This entry determines, by PBE calculations in Quantum ESPRESSO, the share of La replaced by Y at which LaN (rock salt) attains a lattice parameter a of 5.010 Å within 0.020 Å. The available settings are limited to 0, 25, 50, 75 and 100 %. No other settings can be run.

Beginning with 25 %, I get 5.222 Å. This lies too high, but from one point I cannot tell which way the setting should move. A second run at 75 % gives 5.020 Å. With this value inside the tolerance, the search is complete after two runs.